## Sc3InO6 (Pm): choosing the pressure to reach a target mean nearest-neighbour distance

For Sc3InO6 (Pm), we search for the pressure that brings the mean nearest-neighbour distance to 2.062 Å within 0.001 Å. Each run is a rev-vdW-DF2 calculation in CP2K 2026.2. Only the settings 0, 2, 4 and 8 GPa can be computed, and the search is restricted to these values.

The search begins at 2 GPa, with a result of 2.055 Å. The result so far is too low, and pressure usually brings the atoms closer together. On that basis the search continues with 0 GPa, which returns 2.062 Å. This is within the tolerance, so the search ends here.